This example shows how to search for the strain along [11-20] under uniaxial stress that brings the density of MgZnGe2O6 (R3) to 5.353 g/cm³, within 0.005 g/cm³. Each run is a MACE-MPA-0 calculation in MACE 0.3.16. Each calculation has to use one of the settings listed here: -2.4, -1.2, 0, +1.2 and +2.4 %.

Starting at 0 %, we obtain 5.383 g/cm³.

At the moment the value is too high. It helps to recall that stretching a crystal usually lowers its density. Following this, we choose +1.2 %, and the result is 5.355 g/cm³. The result is close enough to the target value of 5.353 g/cm³, so no further runs are needed.